We search 13 crystals with the zinc-blende structure for a maximum zone-centre phonon frequency without LO shift of 182.9 cm⁻¹, within 9.0 cm⁻¹, using SevenNet-0 calculations in SevenNet, one candidate after another. From earlier calculations, the volume per atom is already known for each candidate:

```
candidate	volume per atom (Å³)
BP	11.64
InBi	40.17
AlP	20.84
TaGe	24.42
GeSn	30.00
AlAs	23.50
VN	10.94
InAs	29.66
ZnTe	29.57
InSb	36.51
GaP	20.88
HfN	14.79
ZrN	15.54
```

Earlier results for crystals with the zinc-blende structure show that those with a larger volume per atom mostly have a lower maximum zone-centre phonon frequency without LO shift, and this guides the choice.

The search begins with GaP, whose maximum zone-centre phonon frequency without LO shift is 287.1 cm⁻¹. That is too high, so the next candidate should have a larger volume per atom: InAs, with 29.66 Å³. It gives 187.8 cm⁻¹. That is within the tolerance, so this crystal is the answer, found after two runs.